**Finding the biaxial strain in the (010) plane at which Ta2GeTe (Imm2) reaches a target strain normal to the plane**

Goal: find the biaxial strain in the (010) plane that gives Ta2GeTe (Imm2) a strain normal to the plane of 1.6 %, to within 0.3 %. Method: PBEsol in VASP. Runs are possible only at -3, -1.5, +1.5 and +3 %.

First run: -3 %. Result: 3.2 %.

The current result is too high. We know that a crystal that is stretched in a plane usually gets thinner across it. So we move to +1.5 %. The result there is -1.5 %.

The linear estimate from the last two runs is about -1.5 %. We take -1.5 %, the closest available setting. The result is 1.6 %.

Close enough. The search stops after three runs.